Matching a set volume per atom within crystals of four elements

Which of the 11 crystals of four elements reaches a volume per atom of 21.58 Å³, within 0.40 Å³, follows from calculations with r2SCAN in VASP, run for one candidate at a time.

For every candidate, the mean atomic mass is already known and appears in the table.

| candidate | structure | mean atomic mass (u) |
|---|---|---|
| SiSnPbC | P3m1 | 91.5 |
| Ta3Nb3P4C2 | P-3m1 | 80.8 |
| Y2AlGaN4 | Cm | 41.3 |
| SrLaZr2O6 | I-42m | 50.5 |
| GaIn4Sb4As | Imm2 | 109.1 |
| Al2In6AsP7 | P3m1 | 64.7 |
| Hf2Ti6CN3 | C2/m | 58.2 |
| AlIn2AsN2 | Imm2 | 59.9 |
| ZrHfNb2Si4 | Pmm2 | 71.0 |
| Hf2NbNiSi4 | Pm | 77.6 |
| Al2InAs2P | Imm2 | 58.3 |

The search relies on a trend from earlier results for crystals of four elements: where the mean atomic mass is higher, the volume per atom is mostly larger as well.

The first candidate is ZrHfNb2Si4. Its volume per atom is 16.96 Å³. That is too low, so the next candidate has a higher mean atomic mass: Ta3Nb3P4C2, with a mean atomic mass of 80.8 u. It gives 14.56 Å³. With Ta3Nb3P4C2, the result drifts away from the target, so the rule based on the mean atomic mass does not hold here. Since the value lies below the target, the search picks GaIn4Sb4As, whose mean atomic mass of 109.1 u is higher. It gives 32.52 Å³. By a linear estimate, the target corresponds to a mean atomic mass of about 91.9 u. Of the candidates left, SiSnPbC with 91.5 u comes closest and returns 21.62 Å³. The crystal therefore fits the target, which ends the search.